This section looks for the pressure that gives Na3SbS4 (I-43m) a mean nearest-neighbour distance of 2.5609 Å, allowing a tolerance of 0.0010 Å. The calculations were carried out with r2SCAN in VASP 6.6.1. It should be said that runs could only be carried out at 0, 0.5, 1 and 2 GPa, and no intermediate settings were considered.

Starting at 0 GPa gives a value of 2.5687 Å.

It is known that pressure usually brings the atoms closer together. As the result up to this point was too high, this pointed towards 0.5 GPa, which gave 2.5605 Å.

This meets the target: at 0.5 GPa the value is 2.5605 Å, after two runs in total.

Interpolation between the runs places exactly 2.5609 Å at about 0.476 GPa.